At which biaxial strain in the (001) plane does the density of SiGeO4 (Pmn2_1) equal 5.24 g/cm³, within 0.01 g/cm³? The question is answered by PBEsol calculations in Quantum ESPRESSO. The admissible settings for a run are limited to 0, +0.8, +1.6 and +2.4 %.

The search begins at 0 %, where the result is 5.28 g/cm³. At this stage the result was too high. It is known that stretching a crystal usually lowers its density. Accordingly, the search moved to +1.6 %, where the calculated value was 5.19 g/cm³.

Drawing a straight line through the two latest results gives about +0.71 % for the target. The run is made at +0.8 %, the nearest available setting, and yields 5.24 g/cm³. As this is within the tolerance of the target value, no further runs were made. The search required three runs.

In order of execution, the runs were as follows.

| strain (%) | density (g/cm³) |
|---|---|
| 0 | 5.28 |
| 1.6 | 5.19 |
| 0.8 | 5.24 |